Our goal here is a birefringence of -0.0318 for C (diamond), within 0.0050. We vary the biaxial strain in the (111) plane and calculate each setting with PBE in VASP 6.6.1. The runs are limited to -1.5, -0.75, 0, +0.75 and +1.5 %, and nothing in between.

Our first try is at -1.5 %, and it comes out at 0.0393. Starting at an end of the range, we get a value that is too high. That leaves one direction to search in. 0 % comes next and gives 0.0000. A straight line through the last two runs hits the target at about +1.21 %. The nearest setting we can use is +1.5 %, and it gives -0.0412. We now have the target between 0 % and +1.5 %, so the next run is at +0.75 %. It gives -0.0186. Here the search runs out of settings. -0.0318 sits between what +0.75 % and +1.5 % give, and those two are neighbours, but each falls outside the tolerance. The best we have is +1.5 % at -0.0412. A straight line between their results crosses -0.0318 near +1.19 %.